Determination of the pressure that yields a prescribed lattice parameter c in Ga4Bi2SbP (I-42m)

A sequence of runs with PBEsol in VASP 6.6.1 is carried out to identify the pressure at which the lattice parameter c of Ga4Bi2SbP (I-42m) equals 11.980 Å within 0.007 Å. The settings considered here are restricted to 0, 0.5, 1, 1.5 and 2 GPa.

Starting at 0 GPa, the calculation gives 12.117 Å. It is known that pressure usually shortens the lattice parameters. With the current value too high, the calculation was therefore repeated at 1 GPa, which yielded 12.043 Å. A linear estimate from the last two runs places the target near 1.85 GPa. The closest setting available is 2 GPa, and it yields 11.977 Å. This lies within the tolerance, and the search was concluded after three runs.